Task: find which of 11 crystals of three elements had a band gap of 5.0 eV, within 0.2 eV. The band gap was calculated with r2SCAN in VASP 6.6.1, one candidate at a time. Values of formation energy from earlier calculations, one per candidate:

```
candidate	formation energy (eV/atom)
SnSiO4 (F-43m)	-2.175
MgScB4 (Immm)	-0.541
ZnPbF4 (Cmc2_1)	-2.591
Ca3SeS2 (P-6m2)	-2.331
CoAuSn8 (C222)	0.031
K5Cd2As3 (I4/mmm)	-0.376
LiAuCl2 (R-3m)	-0.935
HfSnO4 (I4_1md)	-2.870
MgHg7O8 (Cm)	-0.582
La2Hf2O7 (Fd-3m)	-3.955
InNi4Bi (P-6m2)	0.117
```

For crystals of three elements, earlier results showed formation energy and band gap moving in opposite directions: where the formation energy was higher, the band gap was mostly smaller. The candidates were chosen accordingly. The first crystal calculated was InNi4Bi, with a result of 0.0 eV. Too low, so a crystal with a lower formation energy was taken next: HfSnO4 (formation energy −2.870 eV/atom). It gave 3.0 eV. The last result was below the target. Next was La2Hf2O7, chosen for its lower formation energy of −3.955 eV/atom, and it gave 4.8 eV. Its result lay within the tolerance, so this was the crystal looked for. The search ended after three runs.